Goal: which of 9 crystals that contain magnesium has an effective hole mass of 0.597 mₑ, within 0.060 mₑ? Effective hole mass calculated one candidate at a time, with PBEsol in GPAW.

Earlier calculations give the minimum direct gap of each candidate. They are listed below.

<table>
<tr><th>candidate</th><th>structure</th><th>minimum direct gap (eV)</th></tr>
<tr><td>Mg2CrWO8</td><td>Amm2</td><td>2.594</td></tr>
<tr><td>MgPbS2</td><td>R-3m</td><td>1.264</td></tr>
<tr><td>Mg2Cd2SiGeO8</td><td>Imm2</td><td>1.717</td></tr>
<tr><td>MgZnTe2</td><td>P6_3mc</td><td>1.293</td></tr>
<tr><td>MgHgSe2</td><td>P3m1</td><td>0.318</td></tr>
<tr><td>MgCd2TeSe2</td><td>P3m1</td><td>0.647</td></tr>
<tr><td>Mg3Te2Se</td><td>P3m1</td><td>1.823</td></tr>
<tr><td>Cs2Mg2SbP</td><td>P4mm</td><td>0.995</td></tr>
<tr><td>Mg4GeSnO8</td><td>P2/m</td><td>3.106</td></tr>
</table>

We pick using a trend seen before in crystals that contain magnesium. Those with a larger minimum direct gap mostly have a larger effective hole mass. The trend is not assumed beyond crystals that contain magnesium.

Mg2CrWO8 first. Result: 2.460 mₑ. The value is too high. With a smaller minimum direct gap of 0.647 eV, MgCd2TeSe2 is next and gives 0.266 mₑ. Linear estimate: minimum direct gap near 0.941 eV. Nearest remaining candidate is Cs2Mg2SbP, at 0.995 eV. Got 0.585 mₑ. So this crystal meets the target of 0.597 mₑ. Search finished after three runs.